## The longitudinal speed of sound of crystals that contain sodium and the search for a target value

The question is which of 12 crystals that contain sodium reaches a longitudinal speed of sound of 3.367 km/s, with a tolerance of 0.200 km/s. SevenNet-0 calculations in SevenNet 0.13.0 test one candidate at a time.

Earlier calculations give the mean nearest-neighbour distance of each candidate, as listed below.

| candidate | structure | mean nearest-neighbour distance (Å) |
|---|---|---|
| ThNaCuS3 | Cmcm | 2.5188 |
| ThNa2F6 | P-62m | 2.3004 |
| CsNaF2 | R-3m | 2.6371 |
| Na2NbSbO6 | Fm-3m | 2.1555 |
| BaNaTi2O6 | P4/mmm | 2.1471 |
| Na2NbVO6 | Fm-3m | 2.0763 |
| NaMn2HO5 | Cm | 1.7586 |
| CsNaPb2F6 | R3 | 2.4962 |
| NaPd4Sb2 | R-3m | 2.7389 |
| Na3LiH8Cl4O4 | C2/m | 1.4897 |
| Na8TiSiO8 | P1 | 2.0118 |
| NaInF4 | R-3m | 2.2049 |

For crystals that contain sodium, earlier results show that the longitudinal speed of sound is mostly lower when the mean nearest-neighbour distance is larger, so the next candidate is chosen with that in mind. First up is Na2NbSbO6, with a result of 7.956 km/s. Since the value is too high, NaPd4Sb2 follows, with its larger mean nearest-neighbour distance of 2.7389 Å. The result is 3.130 km/s. A straight line through the last two results puts the target at a mean nearest-neighbour distance of about 2.7102 Å. Of those left, CsNaF2 comes nearest (2.6371 Å), and it gives 3.119 km/s. Contrary to the rule of thumb, CsNaF2 lands further from the target. Mean nearest-neighbour distance alone does not decide the outcome, and the search continues. Since the value is too low, ThNaCuS3 follows, with its smaller mean nearest-neighbour distance of 2.5188 Å. The result is 3.245 km/s. This crystal meets the target within the tolerance, which ends the search.